Worked example: choosing from films with (010) faces that contain phosphorus by work function

Worked exercise: from a list of 12 films with (010) faces that contain phosphorus, identify one with a work function of 4.55 eV, give or take 0.02 eV. The calculations use PBEsol in the unnamed plane-wave code and are done one by one. Earlier calculations have provided the mean nearest-neighbour distance for every candidate. These are collected in the following table.

| candidate | crystal structure | film | mean nearest-neighbour distance (Å) |
|---|---|---|---|
| NiAsP(010) | Pca2_1 | 11.1 Å | 2.233 |
| TaWMoP3(010) | Amm2 | 6.5 Å | 2.449 |
| ZnP2(010) | Pna2_1 | 5.1 Å | 2.210 |
| Pd3P(010) | Pnma | 11.1 Å | 2.305 |
| Nb2As3P(010) | Cm | 5.0 Å | 2.495 |
| Nb10Bi6As9P5(010) | – | 8 Å, Bi at the surface | 2.558 |
| Ta2As3P(010) | Cm | 8.3 Å | 2.521 |
| MnCoP(010) | Pnma | 5.1 Å | 2.210 |
| Mn2CoNiP2(010) | P2_1/m | 6.8 Å | 2.220 |
| Ta2Mo2AsP3(010) | Cm | 8.3 Å | 2.441 |
| MnFeP2(010) | Pmn2_1 | 5.2 Å | 2.250 |
| Nb10Sb6As9P5(010) | – | 8 Å, Sb at the surface | 2.552 |

Previous results for films with (010) faces that contain phosphorus suggest that a larger mean nearest-neighbour distance generally accompanies a smaller work function. The choice of candidate is guided by this.

For the first candidate, NiAsP(010), we obtain a work function of 4.71 eV. Too high, so a larger mean nearest-neighbour distance is wanted. We take Pd3P(010) (2.305 Å), which yields 4.55 eV. This crystal is therefore the one we wanted, found after two runs.